# A target maximum zone-centre phonon frequency without LO shift among crystals of space group P3m1

Among 12 crystals of space group P3m1, the search looks for one with a maximum zone-centre phonon frequency without LO shift of 269.89 cm⁻¹, within 30.00 cm⁻¹. Each candidate is calculated separately with LDA in CP2K.

The following table lists the bulk modulus for each candidate, taken from earlier calculations.

```
candidate,bulk modulus (GPa)
Cd2AsI,31.77
ZnCdSe2,61.62
Ga2InAs3,67.02
Al2GaIn3P6,78.63
Al2GaSb3,56.44
B2PN,228.92
InBAsN,127.26
GaBSbP,95.89
Zn2TeSe,61.34
AlGa2As3,73.94
AlGa2Sb2As,59.82
HgCdTe2,45.30
```

In crystals of space group P3m1, the maximum zone-centre phonon frequency without LO shift is mostly higher when the bulk modulus is higher, as earlier results show. The search uses this trend to pick candidates. Calculation of ZnCdSe2 comes first and gives 219.71 cm⁻¹. Since the value is below the target, a crystal with a higher bulk modulus is chosen next. This is AlGa2As3, at 73.94 GPa, and it gives 371.86 cm⁻¹. The linear estimate from the last two results is a bulk modulus of about 65.68 GPa. The closest remaining candidate is Ga2InAs3, with 67.02 GPa. It gives 262.87 cm⁻¹. The result is close enough to the target, and the search stops at this crystal.